Calculations with r2SCAN in VASP were used to find the biaxial strain in the (111) plane at which the minimum direct gap of AlAs (zinc blende) is 2.71 eV, within 0.01 eV. The setting can only take the values -1, -0.5, 0, +0.5 and +1 %.

At -0.5 % the result is 2.68 eV. That is too low, and one run does not show which direction helps, so I ran +0.5 % as well: 2.53 eV. Wrong direction. Going to the other side, at -1 %, gives 2.71 eV. The target was 2.71 eV, and this result is within the tolerance, which ends the search.